Calculations with r2SCAN in the unnamed code are used to find which of 15 films that contain antimony has an ionisation energy of 5.5 eV. Candidates are taken one by one, and a deviation of up to 0.1 eV is accepted. The table below gives the mean nearest-neighbour distance of every candidate, taken from earlier calculations.

| candidate | crystal structure | film | mean nearest-neighbour distance (Å) |
|---|---|---|---|
| AlGa2InSb4(11-20) | R3m | 11.0 Å | 2.6700 |
| GaCdSbSe(11-20) | R3m | 15.1 Å | 2.5462 |
| In2SbAs(110) | I-42d | 6.7 Å | 2.6824 |
| GaHgSbTe(11-20) | R3m | 8.9 Å | 2.6638 |
| SnSb2Te2S2(10-11) | R-3m | 3.5 Å | 2.6577 |
| BaSrCa2Sb2O(100) | I4mm | 4.8 Å | 2.7118 |
| GaAlSb2(110) | I-42d | 4.3 Å | 2.6078 |
| LaSbO4(010) | Pbcn | 12.9 Å | 2.0269 |
| RbSbF6(11-20) | R-3 | 3.9 Å | 2.0015 |
| GaBSb2(11-20) | R3m | 4.0 Å | 2.3052 |
| InB3Sb2P2(11-20) | R3m | 3.7 Å | 2.0701 |
| Al2GaInSbAs3(010) | Cm | 10.4 Å | 2.4898 |
| Ga4SbAsP2(11-20) | R3m | 10.2 Å | 2.3922 |
| ThSbTe(100) | P4/nmm | 8.8 Å | 3.1424 |
| AlGaIn3Sb5(11-20) | R3m | 6.8 Å | 2.7428 |

In films that contain antimony, as earlier results show, the ionisation energy mostly falls as the mean nearest-neighbour distance rises: a larger mean nearest-neighbour distance goes with a lower ionisation energy. This guides the search.

First comes GaHgSbTe(11-20), with an ionisation energy of 5.0 eV. That is too low, so the next candidate has a smaller mean nearest-neighbour distance: GaCdSbSe(11-20), with 2.5462 Å. It gives 5.2 eV. By a linear estimate from the last two results, the target lies near a mean nearest-neighbour distance of 2.3698 Å. The closest candidate left is Ga4SbAsP2(11-20) (2.3922 Å). It gives 5.1 eV. The result for Ga4SbAsP2(11-20) moved away from the target, against the rule of thumb. So the mean nearest-neighbour distance is not all that counts. The search goes on. Since the value is too low, GaBSb2(11-20) is chosen next for its smaller mean nearest-neighbour distance, 2.3052 Å. It gives 5.2 eV. A linear estimate through the last two points gives a mean nearest-neighbour distance of about 2.0442 Å. The nearest candidate still untried is LaSbO4(010), at 2.0269 Å, and it gives 5.5 eV. This is the crystal the search was aiming for.